Which of 15 crystals that contain carbon has an effective hole mass of 0.99 mₑ, within 0.06 mₑ? The effective hole mass is calculated with PBEsol in CP2K 2026.2, one candidate at a time.

The minimum direct gap of each candidate is known from earlier calculations:

```
candidate	minimum direct gap (eV)
Al2CS (R3m)	1.682
SrGeCO (P3m1)	1.424
SnC2O6 (C2)	3.382
HfSi7C8 (P3m1)	1.230
HfSi4C5 (I-4)	1.922
Si5GeSnC5 (R3)	2.158
ZrSiC2 (P3m1)	0.819
HfSi2C3 (P6_3mc)	0.945
ZrSi7C8 (P3m1)	0.979
SrHfCO (P3m1)	1.596
Cs2PdC2 (P-3m1)	1.643
TiSiC2 (R3m)	1.352
Lu2H2C (I-4m2)	1.387
ZrSi2C3 (P6_3mc)	0.577
GeSnC6 (P-42m)	0.815
```

In earlier results for crystals that contain carbon, the effective hole mass is mostly larger where the minimum direct gap is larger. Candidates are chosen accordingly.

The first candidate is ZrSi2C3, with an effective hole mass of 0.27 mₑ. Too low, hence a larger minimum direct gap. SrGeCO, at 1.424 eV, gives 1.74 mₑ. The last two results, joined by a straight line, reach the target at a minimum direct gap of about 0.992 eV. Of the remaining crystals, ZrSi7C8 with 0.979 eV is closest. It gives 0.98 mₑ. The value falls inside the tolerance, so the search stops with this crystal.